We sought the pressure at which the minimum direct gap of In2SeS (R3m) reaches 0.96 eV, within 0.02 eV, using r2SCAN+rVV10 calculations in VASP 6.6.1. The crystal structures used here had previously been relaxed with PBE+D3(BJ). Within this study, runs can be made at 0, 2, 4 and 6 GPa and at no other setting.

We started at 0 GPa, which gives 0.88 eV. 4 GPa was tried next, because the first run, made at the end of the range of settings, gave a value that was too low and left candidates on one side only. It gave 1.09 eV. The linear estimate from the last two runs is about 1.5 GPa. Choosing the nearest setting, 2 GPa, gives 0.96 eV. Since this result is within the tolerance, no further runs were needed. In total, the search took three runs.